Calculations with LDA, run in CP2K, are used to find the strain along [11-20] under uniaxial stress that brings the minimum optical phonon frequency of GeTe (R3m) to 68 cm⁻¹, allowing 1 cm⁻¹ either way. The choice is limited, as the calculations can be carried out only at 0, +0.5, +1 and +1.5 %.

The opening run is made at +0.5 % and returns 80 cm⁻¹. Too high, then. Since one result says nothing about the direction of change, a further run follows at +1.5 %, producing 68 cm⁻¹. That lies within the tolerance, and no further runs are needed.